This experiment searches 13 crystals that contain magnesium for a band gap of 4.8 eV, with a tolerance of 0.2 eV. The band gap of each candidate is obtained separately with MS2 in GPAW 26.7.0. The crystal structures had been relaxed beforehand with PBE.

For each candidate the mean atomic mass is known in advance. The table gives these values.

```
candidate           mean atomic mass (u)
MgZnF4 (P-42_1m)                      28
Mg3Zn2CdSe6 (P3m1)                    66
Mg3TeSeS (P3m1)                       52
Mg3Sn (Cu3Au type)                    48
MgZn2O3 (P3m1)                        34
MgAg2SnSe4 (C2/m)                     84
MgIn3 (P4/mmm)                        92
MgCd (P3m1)                           68
Mg2ZnS3 (P3m1)                        35
MgGeO3 (R32)                          29
MgZnSi2O6 (R3)                        24
Mg3Zn2CdS6 (P3m1)                     42
Mg2Zn2AgAu (P-6m2)                    81
```

Earlier results for crystals that contain magnesium show that those with a higher mean atomic mass mostly have a smaller band gap. This guides the choice of candidates.

The first candidate is MgZn2O3, and its band gap comes out at 1.2 eV. Since the value lies below the target, MgZnSi2O6 is chosen for its lower mean atomic mass of 24 u. Its result is 4.6 eV. This is the crystal that was sought, and the search ends.